Adjusting strain along [001] under uniaxial stress to reach a target volume per atom in AlAs (zinc blende)

Target for this series: a volume per atom of 23.06 Å³ for AlAs (zinc blende), within 0.02 Å³, by adjusting the strain along [001] under uniaxial stress. Calculations are done with PET-MAD-S 1.6 in UPET. Only the settings 0, +1.5, +3 and +4.5 % were available for the calculations.

The series began at 0 %, with a result of 22.92 Å³. Given that stretching a crystal usually gives it more volume, a value that is too low indicates on which side the next setting should lie. Accordingly, +3 % was chosen and gave 23.17 Å³. The last two results, joined by a straight line, indicate roughly +1.7 %. At +1.5 %, the closest setting, the result was 23.05 Å³. This result falls within the accepted tolerance around the target of 23.06 Å³. No further setting was tested.